# Finding the strain along [0001] under uniaxial stress at which Ti4C3 (R3m) reaches a set density

Goal: the strain along [0001] under uniaxial stress at which the density of Ti4C3 (R3m) reaches 4.738 g/cm³, within 0.007 g/cm³. Calculations use PBEsol in VASP. The available settings are -2, -1, 0, +1 and +2 %. No others can be run.

First setting 0 %. The value comes out as 4.775 g/cm³. Stretching a crystal usually lowers its density. The value so far is too high. So +1 % is tried next. It gives 4.741 g/cm³. This is close enough. The search is complete after two runs.